### Selecting among crystals that contain sulfur by shear modulus

The search asks which of 12 crystals that contain sulfur has a shear modulus of 25.91 GPa, within 1.00 GPa. The shear modulus is calculated with r2SCAN+D3(BJ) in VASP 6.6.1, one candidate at a time.

The table below shows the formation energy of every candidate, as known from earlier calculations.

| candidate | structure | formation energy (eV/atom) |
|---|---|---|
| HfSnS4 | P3m1 | -1.236 |
| HfS2 | CdI2 type | -1.896 |
| WS2 | R3m | -0.980 |
| RuS2 | P6_3/mmc | -0.280 |
| In4TeSeS2 | P3m1 | -0.619 |
| Hg4SeS3 | Pm | -0.230 |
| W3Se5S | Cm | -0.672 |
| AlSiPS | P3m1 | -0.617 |
| ZrHfS4 | P3m1 | -1.876 |
| HfPtS4 | P3m1 | -1.191 |
| GaInS2 | R3m | -0.749 |
| AgCSN | P2_1/m | 0.193 |

The choice of candidates followed a trend seen in earlier results for crystals that contain sulfur, where a higher formation energy mostly comes with a lower shear modulus.

The search starts with AgCSN, whose shear modulus comes out at 4.58 GPa. The result is too low. A crystal with a lower formation energy is chosen next, namely WS2, with -0.980 eV/atom, and the calculation gives 43.86 GPa. The last two results, joined by a straight line, point to a formation energy of about -0.444 eV/atom. Since RuS2 comes nearest among those left, with -0.280 eV/atom, it is calculated next and gives 25.41 GPa. This crystal is the one that was looked for, and the search stopped here.